Step by step: choosing the biaxial strain in the (100) plane for a wanted volume per atom in CdSn2Pb3S6 (Cmmm)

In this example, the question is at which biaxial strain in the (100) plane the volume per atom of CdSn2Pb3S6 (Cmmm) reaches 25.358 Å³, within 0.060 Å³. To answer it, we run calculations with r2SCAN in VASP. In this tutorial, the only settings we can run are -1.5, -0.75, 0, +0.75 and +1.5 %.

The first calculation, at 0 %, gives 25.037 Å³.

So far the value is too low. Since stretching a crystal usually gives it more volume, the next setting should lie on the side this points to, so we try +0.75 %. It gives 25.361 Å³.

That is within the tolerance of the target, so the search is finished.